### Finding the strain along [010] under uniaxial stress at which TiTa2WSi4 (Pmm2) has the required transverse strain

PBE calculations in CP2K 2026.2 are used to find at which strain along [010] under uniaxial stress the transverse strain of TiTa2WSi4 (Pmm2) equals -0.218 %, within 0.050 %. Calculations can be carried out only at the following settings: -1, -0.5, +0.5 and +1 %.

The first run, at -0.5 %, gives 0.245 %. It is known that a crystal that is stretched in one direction usually shrinks across it. With the current value too high, the search moves to +1 %, and the run returns -0.446 %.

Drawing a straight line through the last two results points to about +0.51 %. At +0.5 %, the nearest setting available, the result is -0.228 %. The search is complete, since this value is within the tolerance.